Goal: a Fermi velocity of 7.159 ×10⁵ m/s, with a tolerance of 0.100 ×10⁵ m/s. Candidates: 9 crystals that contain mercury. Method: PBE in Quantum ESPRESSO 7.5, one crystal per run.

Earlier calculations give the mean nearest-neighbour distance of each candidate:

| candidate | structure | mean nearest-neighbour distance (Å) |
|---|---|---|
| HgPbSe2 | R-3m | 2.9683 |
| TiHgPt2 | Heusler | 2.8020 |
| Hg2BiCl | R3m | 2.8864 |
| HgPbTe2 | R-3m | 3.1469 |
| Hg2BiBr | P3m1 | 2.9137 |
| LaMgHg2 | Heusler | 3.2246 |
| NiHgAsBr | P3m1 | 2.4000 |
| HgSnSe2 | R-3m | 2.9552 |
| HgPd2Pt | C2/m | 2.8137 |

The choice rests on earlier results for crystals that contain mercury. There, the Fermi velocity is mostly higher where the mean nearest-neighbour distance is larger.

The first candidate is TiHgPt2. Its Fermi velocity comes out as 4.532 ×10⁵ m/s. The last result is below the target, so the search moves to a larger mean nearest-neighbour distance. LaMgHg2, with 3.2246 Å, gives 7.214 ×10⁵ m/s. This is the crystal that was looked for.